Selecting from crystals that contain molybdenum by volume per atom

The aim is to find, among 9 crystals that contain molybdenum, a crystal whose volume per atom is within 0.6 Å³ of 13.9 Å³. Each candidate is calculated in turn with PBE in VASP 6.6.1.

For all candidates, the mean atomic mass is known beforehand and listed below.

\begin{tabular}{lr}
\hline
candidate & mean atomic mass (u) \\
\hline
MoH6 (Cmmm) & 14.6 \\
MoH3 (Pm-3n) & 24.7 \\
PrAl3Mo2 (P222\_1) & 69.0 \\
Rh3Mo4 (Pm-3m) & 98.9 \\
MoH3 (Cu3Au type) & 24.7 \\
Mo3Si4 (Pm-3m) & 57.2 \\
Mo2Bi (I4/mmm) & 133.6 \\
Pr3Mo (P4/mmm) & 129.7 \\
MoC3 (Cu3Au type) & 33.0 \\
\hline
\end{tabular}

Previous results for crystals that contain molybdenum link a higher mean atomic mass mostly to a larger volume per atom, and the choice is based on this.

For the first candidate, Pr3Mo, the volume per atom is 28.8 Å³. Too high. The next candidate has a lower mean atomic mass: MoH3 (Pm-3n), at 24.7 u, gives 5.9 Å³. From the last two results, a straight line suggests a mean atomic mass of about 61.4 u. Mo3Si4, with 57.2 u, is nearest among the rest and gives 17.3 Å³. The value exceeds the target, so MoC3, with a lower mean atomic mass of 33.0 u, comes next and gives 8.5 Å³. The search stopped without a match. A mean atomic mass between 33.0 u and 57.2 u would be expected from the results and the guiding rule, but no candidate left to try falls in that range. The value closest to it was 17.3 Å³, obtained for Mo3Si4.